### Picking one of the crystals of two elements by its band gap

We want to find, among 8 crystals of two elements, one whose band gap is 3.885 eV to within 0.200 eV. Each candidate is calculated in turn with HSE06+D3(BJ) in the unnamed code. The crystal structures used here had been relaxed beforehand with r2SCAN+D3(BJ).

Each candidate's mean atomic mass is known in advance, as shown in the following table.

```
candidate          mean atomic mass (u)
NbF4 (I4/mmm)                     33.78
Se2C (R-3c)                       56.65
CO2 (R-3c)                        14.67
HfS2 (CdI2 type)                  80.87
W2N3 (P6_3/mmc)                   81.94
CS2 (R-3c)                        25.38
Te2C (R-3c)                       89.07
HfTe2 (CdI2 type)                144.56
```

Among crystals of two elements, a higher mean atomic mass has mostly gone together with a smaller band gap in earlier results. We use this to choose the next candidate.

1. For W2N3, the first candidate, the calculation yields 0.000 eV.
2. Below target. The next choice is CS2, with a lower mean atomic mass of 25.38 u. Its result is 3.797 eV.

This is the crystal we were looking for, so the search ends here, after two runs.